Crystals that contain phosphorus: finding a match for a target volume per atom

Goal: find, among 13 crystals that contain phosphorus, a crystal with a volume per atom of 14.28 Å³, within 0.40 Å³. We run MACE-MPA-0 in MACE 0.3.16 on one candidate at a time.

For guidance, this is the known mean atomic mass of each candidate:

| candidate | structure | mean atomic mass (u) |
|---|---|---|
| Al3AsP2O12 | C2 | 23 |
| LaCuPO | P4/nmm | 62 |
| MgCdSi2P4 | I-4 | 40 |
| GdZnPO | R-3m | 67 |
| AlGaIn2P4 | P3m1 | 56 |
| MgSiP2 | Pna2_1 | 29 |
| TaNbP2O10 | P4mm | 35 |
| Al2B2SbP3 | Fmm2 | 36 |
| Al3GaAs2P2 | Pm | 45 |
| Ga3In3As4P2 | Pm | 76 |
| Ga3SbAsP | P3m1 | 73 |
| MgGeAsP | I2_12_12_1 | 51 |
| Al6AsP2N3 | P3m1 | 28 |

So to pick the next candidate, we lean on what earlier results show for crystals that contain phosphorus: those with a higher mean atomic mass mostly have a larger volume per atom.

Starting with MgSiP2, the result is 21.18 Å³. The value being too high, the search turns to Al3AsP2O12, which has a lower mean atomic mass (23 u). Its calculated value is 14.26 Å³. This crystal fits, and the search ends after two runs.